Using r2SCAN in VASP, we searched for the biaxial strain in the (001) plane at which Zn3Hg2Te5 (I-4m2) has a mean nearest-neighbour distance of 2.727 Å, within 0.002 Å. Only -3, -1.5, 0, +1.5 and +3 % are available as settings for the runs.

At 0 %, the result is 2.710 Å. The current result is too low. Because stretching a crystal usually moves its atoms apart, the search moved to +3 %, which gave 2.733 Å. Between 0 % and +3 % the result crosses the target, so the next setting is +1.5 %. It gives 2.722 Å. Neither +1.5 % nor +3 % gives a result within the tolerance, although the two settings are neighbours and the target of 2.727 Å lies between their results. The best result is 2.722 Å, for +1.5 %. A straight line through both results reaches the target at roughly +2.2 %.